Searching crystals that contain aluminium for a given density

This brief searches 16 crystals that contain aluminium for one whose density is 3.69 g/cm³, to within 0.10 g/cm³. Each candidate is calculated in turn with PET-MAD-S 1.6+D3(BJ), using UPET.

The candidates and their known values of the mean atomic mass are given below.

```
candidate     structure  mean atomic mass (u)
Al2Ga3InP6           R3                    47
AlGa2BP4             Cm                    38
Al4In3As2P5          Cm                    54
Al2B2SbAsN2        Pmm2                    38
Al2Ga3InSb6          Cm                    92
Sc4AlN5          I4/mmm                    28
V4AlGaBi2O16         P1                    41
Al4SbAsP2          Pmm2                    46
Al7GaP8             R3m                    32
AlIn3Se4             Cm                    86
Al4As3P            Pmm2                    45
AlBN2             P-6m2                    16
Al3Ga2As5         I-4m2                    60
Al2Cu2SeS3           C2                    45
YAlGa3In3N8          Pm                    49
Al3As2P            P3m1                    44
```

Earlier results for crystals that contain aluminium show that those with a higher mean atomic mass mostly have a higher density. This guides the choice of candidates.

For Al4As3P, the first candidate, the calculated density is 3.43 g/cm³. This is too low, so a crystal with a higher mean atomic mass is tried next: YAlGa3In3N8, whose mean atomic mass is 49 u. It gives 6.03 g/cm³. This is too high, so a crystal with a lower mean atomic mass is tried next: Al4SbAsP2, whose mean atomic mass is 46 u. It gives 3.33 g/cm³. Since the value is too low, we turn to Al2Ga3InP6, with a higher mean atomic mass of 47 u. The result is 3.73 g/cm³. This crystal meets the target within the tolerance, which ends the search after four runs.